Out of 9 elemental crystals, I want one whose longitudinal speed of sound comes to 3.1 km/s within 0.1 km/s. The calculations use PET-OMAD-S in UPET 0.3.1, and I do them for one candidate at a time. Earlier calculations give the volume per atom for each candidate, as follows.

```
candidate,structure,volume per atom (Å³)
Re,hcp,14.6
Au,fcc,16.9
Mn,fcc,10.4
Au,P6_3/mmc,16.9
Al,hcp,16.3
Cu,fcc,11.3
Hf,hcp,21.7
In,Cmce,28.1
Ge,I4/mmm,24.2
```

Earlier results for elemental crystals show that those with a larger volume per atom mostly have a lower longitudinal speed of sound. This relation guides the choice among the candidates.

Starting with Cu, I obtain a longitudinal speed of sound of 4.9 km/s.

That is too high, so the next candidate should have a larger volume per atom. I chose Au (fcc), whose volume per atom is 16.9 Å³. It gives 3.1 km/s.

That matches the target of 3.1 km/s, and the search ends after two runs.